Using r2SCAN+D3(BJ) in GPAW, I searched for the biaxial strain in the (0001) plane that gives InAlSb2 (P3m1) a band gap of 0.686 eV, within 0.009 eV. Before these calculations, the structures were relaxed with PBE. Runs were possible only at -1.2, 0, +1.2 and +2.4 %, so the answer is limited to these settings.

The run at +1.2 % comes first and gives 0.599 eV.

This is below the target, and one run does not show which way to move. A second run at -1.2 % gives 0.689 eV. This result is within the tolerance, which ends the search after two runs.